Here is how I searched 13 crystals that contain germanium for a mean nearest-neighbour distance of 2.6524 Å, within 0.0400 Å. The runs used r2SCAN in the unnamed plane-wave code, one candidate at a time. Here are the candidates with their known mean atomic masses:

| candidate | structure | mean atomic mass (u) |
|---|---|---|
| Ta2SiGe | Pmmm | 116 |
| TiNiGe | P-62m | 60 |
| SiGe7 | Pmm2 | 67 |
| Si3GeN4O2 | P1 | 24 |
| Si2GeCO8 | C2 | 22 |
| Si5GeP8 | Pm | 33 |
| Si4GeSn | P3m1 | 51 |
| GeSnO4 | P2_1/c | 43 |
| SrCuPdGe2 | I-4m2 | 81 |
| GeSn5C4 | R3m | 71 |
| Si3GeSeN4O | P1 | 31 |
| Ir5Si3Ge2 | P4/mmm | 119 |
| Ni6Pt2Si7Ge | Pm | 63 |

Earlier results help here. For crystals that contain germanium, those with a higher mean atomic mass mostly show a larger mean nearest-neighbour distance. So the mean atomic mass guides the search.

I started with Ni6Pt2Si7Ge, which gave 2.3052 Å. Too low. Next was SrCuPdGe2, with a higher mean atomic mass of 81 u. The result was 2.6697 Å. That matches 2.6524 Å within the tolerance. This is the one. It took two runs.